# Matching a wanted transverse speed of sound among crystals of four elements

This search runs through 10 crystals of four elements, one MACE-MPA-0 calculation in MACE at a time, until a transverse speed of sound of 1.535 km/s, within 0.100 km/s, turns up. Earlier calculations already give the mean nearest-neighbour distance of each candidate, listed below.

| candidate | structure | mean nearest-neighbour distance (Å) |
|---|---|---|
| SiGe2SnO8 | Pm | 1.8802 |
| TiVMoN3 | P3m1 | 2.1011 |
| Mg2In2HgPb | Pm | 3.1020 |
| Ga6Sb2P3N | P3m1 | 2.3389 |
| NbCrW2C4 | Pmm2 | 2.1561 |
| MgZn2CdO4 | P1 | 2.0019 |
| ZrTi3Si3Ge | Pm | 2.5208 |
| ScCuSn2O6 | R3 | 2.0578 |
| Al3Pd2Pt2Ge | P1 | 2.5923 |
| KScZr2O6 | Pmm2 | 2.1129 |

For crystals of four elements, earlier results link the two properties in opposite directions: where the mean nearest-neighbour distance is larger, the transverse speed of sound is mostly lower. That pattern steers the search.

First up is ZrTi3Si3Ge, yielding 4.048 km/s.

Since the value lies above the target, we choose Mg2In2HgPb for its larger mean nearest-neighbour distance, 3.1020 Å. Its result is 0.859 km/s.

Since the value lies below the target, we choose Al3Pd2Pt2Ge for its smaller mean nearest-neighbour distance, 2.5923 Å. Its result is 2.254 km/s.

After three runs, the search ends without a match. The results so far and the rule that guides the search put the mean nearest-neighbour distance of the wanted crystal between 2.5923 Å and 3.1020 Å, yet none of the untried candidates falls in that range. The closest result belongs to Mg2In2HgPb, at 0.859 km/s.